# Selection from crystals that contain arsenic by density

Among 8 crystals that contain arsenic, a crystal with a density of 5.5 g/cm³ within 0.1 g/cm³ is sought. The candidates are calculated one after another with PET-OMat-S in UPET.

Each candidate's mean atomic mass, already known, is given in the table below.

| candidate | structure | mean atomic mass (u) |
|---|---|---|
| In2BAs3 | Imm2 | 77.54 |
| KZnAs | P6_3/mmc | 59.80 |
| AlBBiAs | R3m | 80.42 |
| Ga2AsP | P-4m2 | 61.34 |
| Ga3InAs4 | P-43m | 77.96 |
| Ga5As2P3 | C2 | 59.14 |
| Zn2GeAsP | P4mm | 61.86 |
| Al4AsP3 | Pm-3m | 34.47 |

Among crystals that contain arsenic, a higher mean atomic mass has been found in earlier results to go mostly with a higher density, and the selection was guided accordingly. A value of 3.4 g/cm³ is found for the first candidate, Al4AsP3. The value is too low, and In2BAs3, having a higher mean atomic mass of 77.54 u, is therefore examined. It gives 5.5 g/cm³. The target of 5.5 g/cm³ is reached within the tolerance, and the search was completed after two runs with this crystal.